In this exercise, the band gap of 9 crystals of space group Pm-3m that contain chlorine is calculated candidate by candidate with HSE06 in VASP, until one is found at 2.244 eV within 0.200 eV. It should be mentioned that the crystal structures had been relaxed with PBE before these values were calculated.

The known values of the mean atomic mass for the candidates are given in the following table.

| candidate | mean atomic mass (u) |
|---|---|
| Ca3PCl3 | 36.79 |
| CsK3Cl4 | 49.00 |
| Ag4BrCl3 | 77.22 |
| Ag4Br3Cl | 88.33 |
| Na4Br3Cl | 45.89 |
| Li4I3Cl | 55.49 |
| Cs3KCl4 | 72.45 |
| Li4Br3Cl | 37.87 |
| Ag4I3Cl | 105.95 |

Earlier results for crystals of space group Pm-3m that contain chlorine show that those with a higher mean atomic mass mostly have a smaller band gap. This guides the choice of the next candidate.

The first candidate is CsK3Cl4. Its band gap comes out as 5.905 eV.

Too high a value calls for a higher mean atomic mass. The next candidate is Ag4Br3Cl, at 88.33 u, and it yields 2.004 eV.

Too low a value calls for a lower mean atomic mass. The next candidate is Ag4BrCl3, at 77.22 u, and it yields 2.143 eV.

This meets the requirement, and the search is complete after three runs.